This brief records a search among 10 crystals of space group P4/mmm for a volume per atom of 16.589 Å³ (tolerance 0.900 Å³). Each candidate is calculated in turn with GPAW 26.7.0 at the SCAN level. Each candidate is listed below together with its known mean atomic mass.

```
candidate  mean atomic mass (u)
Cs2HBr                       87
Ba2SeS                       96
GaAs                         72
Sr2SeS                       72
Li4SeS                       23
TaNbCo6                      78
MgZnO2                       30
Ca2SeS                       48
GaSb                         96
Cu4BN2Cl                     41
```

Earlier results for crystals of space group P4/mmm show that those with a higher mean atomic mass mostly also have a larger volume per atom. This relation guides the choice of the next candidate. Ca2SeS is calculated first. Its volume per atom is 24.584 Å³. Since the value exceeds the target, the next candidate has a lower mean atomic mass. This is Li4SeS (23 u), which yields 16.667 Å³. With this result inside the tolerance, the crystal is identified and the search stops.